**Finding the thickness of a film with (100) faces that gives IrSi (Pnma) the wanted density of states near the Fermi level**

We look for the thickness of a film with (100) faces that gives IrSi (Pnma) a density of states near the Fermi level of 0.642 states/eV per atom, within 0.004 states/eV per atom, using PBE calculations in the unnamed plane-wave code. For this exercise, the available settings are limited to 8.4, 11.1, 13.9 and 16.7 Å.

The first run, at 11.1 Å, gives 0.635 states/eV per atom.

At this point the result is too low, but one run cannot show the direction. A second run at 16.7 Å yields 0.545 states/eV per atom.

Wrong direction. On the other side, at 8.4 Å, the result is 0.645 states/eV per atom.

Since this is within the tolerance, no further runs are needed. In total the search took three runs.